### Among crystals with the zinc-blende structure, a crystal with the wanted volume per atom

Which of these 12 crystals with the zinc-blende structure has a volume per atom of 21.9 Å³, to within 1.0 Å³? We work through them one at a time with PET-OMat-S in UPET 0.3.1.

Below is the mean atomic mass of each candidate, known before the search starts.

| candidate | mean atomic mass (u) |
|---|---|
| SiC | 20.0 |
| SnPb | 163.0 |
| AgI | 117.4 |
| SiGe | 50.4 |
| TiN | 30.9 |
| SiPb | 117.6 |
| GaSb | 95.7 |
| GePb | 139.9 |
| HgSe | 139.8 |
| TiS | 40.0 |
| ZnS | 48.7 |
| HfC | 95.3 |

To pick candidates we lean on earlier results for crystals with the zinc-blende structure: those with a higher mean atomic mass mostly have a larger volume per atom.

We start with AgI, which gives 36.4 Å³.

The result is above the target. We move to a lower mean atomic mass and pick ZnS (48.7 u), which gives 20.2 Å³.

A linear estimate from the last two results points to a mean atomic mass of about 55.9 u. The closest remaining candidate is SiGe, at 50.4 u. It gives 22.0 Å³.

The result lies within the tolerance, so this crystal is the one we wanted.